Setting the biaxial strain in the (10-10) plane for a target strain normal to the plane in Al3In2P5 (R3m)

Calculations with r2SCAN in VASP 6.6.1 are used to find the biaxial strain in the (10-10) plane at which the strain normal to the plane of Al3In2P5 (R3m) comes to 0.516 %, within 0.100 %. The available runs cover -1.5, -0.75, +0.75 and +1.5 % and nothing in between.

The search opens at -1.5 %, where the result is 1.065 %. So far the result is too high, and a crystal that is stretched in a plane usually gets thinner across it. That points the search toward -0.75 %, where the value becomes 0.526 %. This lies close enough to the target to end the search.